The task is to find, among 13 crystals of space group Pm, a crystal whose maximum zone-centre phonon frequency without LO shift is 356.6 cm⁻¹ within 20.0 cm⁻¹. Each candidate is calculated in turn with PET-OMat-S, using UPET.

Table: mean nearest-neighbour distance for each candidate, taken from earlier calculations.

| candidate | mean nearest-neighbour distance (Å) |
|---|---|
| NiPd3Ge4 | 2.474 |
| TiAlGa2P4 | 2.395 |
| GaIn5Sb6 | 2.813 |
| VPd3Pt2Si3 | 2.462 |
| Al4SbAs2N | 2.227 |
| Ti2W2Si3Ge | 2.585 |
| VNi2PtSi4 | 2.331 |
| HfTiSiGe | 2.585 |
| Ni4Pt3RuSi8 | 2.345 |
| TaSi5Ge3C3 | 2.065 |
| HfSi3Ge2C2 | 2.072 |
| Zn3CdTe3S | 2.565 |
| In3BSb4 | 2.589 |

Earlier results hold a useful trend for crystals of space group Pm. Their maximum zone-centre phonon frequencies without LO shift mostly fall as their mean nearest-neighbour distances rise, so a larger mean nearest-neighbour distance points to a lower maximum zone-centre phonon frequency without LO shift, and this guides the choice. The calculation for VNi2PtSi4, the first candidate, gives 413.7 cm⁻¹. This is too high, so the next candidate has a larger mean nearest-neighbour distance: TiAlGa2P4, at 2.395 Å. It gives 418.0 cm⁻¹. Against the rule of thumb, TiAlGa2P4 moved the value away from the target. The mean nearest-neighbour distance alone does not decide the outcome. Since the result exceeds the target, the next candidate should have a larger mean nearest-neighbour distance. This is NiPd3Ge4 (2.474 Å), which gives 237.7 cm⁻¹. From a straight line through the two latest results, the target lies at a mean nearest-neighbour distance of roughly 2.422 Å. We take VPd3Pt2Si3, with 2.462 Å, and obtain 376.2 cm⁻¹. That meets the tolerance. The search ends here after four runs.